Tuning the density of ZnH6C2 (P2_1/c) by pressure

The question for ZnH6C2 (P2_1/c) is which pressure puts its density at 2.10 g/cm³, allowing 0.03 g/cm³ either way. We find out with rVV10 calculations in the unnamed plane-wave code. Only the settings 0, 2, 4 and 8 GPa were available for the calculations.

The search begins at 8 GPa, with a result of 2.48 g/cm³. The value so far is too high. Since pressure raises the density, the next setting should lie on the side that corrects this, so we try 2 GPa, which gives 2.09 g/cm³.

With this result inside the tolerance, we can stop the search. Between the runs, an interpolation gives about 2.15 GPa for exactly 2.10 g/cm³.